# Tuning the strain normal to the plane of TiCu (P4/nmm) by biaxial strain in the (100) plane

We want to find the biaxial strain in the (100) plane at which the strain normal to the plane of TiCu (P4/nmm) reaches -1.701 %, within 0.200 %. To answer this, we run calculations with HSE06 in the unnamed plane-wave code. The calculations are possible at -2.4, -1.2, +1.2 and +2.4 % and at no other setting.

We start at +2.4 % and obtain -2.412 %.

The current value is too low, and a crystal that is stretched in a plane usually gets thinner across it. The next setting is therefore +1.2 %. It returns -1.265 %. Settings +1.2 % and +2.4 % sit next to each other, and their results enclose -1.701 %. Neither one is close enough, so the search ends without a match. The nearest result comes from +1.2 % (-1.265 %). Interpolating linearly between them gives about +1.7 %.